We have 10 crystals of space group Pm and want one with a band gap of 2.03 eV, allowing 0.07 eV. Calculations with optB86b-vdW in VASP are made for one candidate at a time. The crystal structures used here had been relaxed beforehand with r2SCAN. Each candidate's mean atomic mass is already available. The table below collects these values.

\begin{tabular}{lr}
\hline
candidate & mean atomic mass (u) \\
\hline
Ni3IrSiGe3 & 77 \\
PdPtIr2Si4 & 100 \\
TaNb2PO10 & 40 \\
Zr2TiPdSi4 & 56 \\
Si3GeSn2N8 & 36 \\
Ni3PdSiGe3 & 66 \\
AlIn3N4 & 53 \\
NiPt3Si4 & 95 \\
Y3AlN4 & 44 \\
Si7SnC8 & 26 \\
\hline
\end{tabular}

Among crystals of space group Pm, a higher mean atomic mass has mostly gone together with a smaller band gap in earlier results, and this guides our choice. Our first candidate, NiPt3Si4, has a band gap of 0.00 eV. The result is below the target. We therefore try Si3GeSn2N8, with a lower mean atomic mass of 36 u, and obtain 2.03 eV. The search is finished, since this crystal comes close enough to 2.03 eV. It took two runs.